### Finding the pressure at which SiS2 (P3_221) reaches the wanted mean nearest-neighbour distance

The task is to find the pressure giving SiS2 (P3_221) a mean nearest-neighbour distance of 2.130 Å, to within 0.001 Å. Runs are done with r2SCAN+D3(BJ)-ATM in the unnamed code. Only the settings 0, 1.5, 3 and 4.5 GPa are available for runs.

We start at 0 GPa and obtain 2.136 Å. The value so far is too high. Since pressure usually brings the atoms closer together, the next run used 3 GPa, which gave 2.124 Å.

A straight line through the last two results meets the target at about 1.5 GPa, so we run at the nearest available setting, 1.5 GPa, and get 2.130 Å. This is within tolerance of the target, so the search ends.

Summary of all runs so far, in the order they were made:

| pressure (GPa) | mean nearest-neighbour distance (Å) |
|---|---|
| 0 | 2.136 |
| 3 | 2.124 |
| 1.5 | 2.130 |